**Finding the biaxial strain in the (110) plane that gives Cs2SnPbBr6 (P4/mmm) the density we want**

Our goal here is a density of 4.14 g/cm³ for Cs2SnPbBr6 (P4/mmm), within 0.01 g/cm³. We vary the biaxial strain in the (110) plane and calculate each setting with PBE in VASP. The settings we can actually compute are -2.4, -1.2, 0, +1.2 and +2.4 %, and that is the full list.

We start at 0 % and get 4.20 g/cm³. Right now we are too high. Here the physics helps: stretching a crystal usually lowers its density. That points us to +1.2 %, which gives 4.14 g/cm³. We now hit 4.14 g/cm³ within the tolerance, which finishes the search after two runs.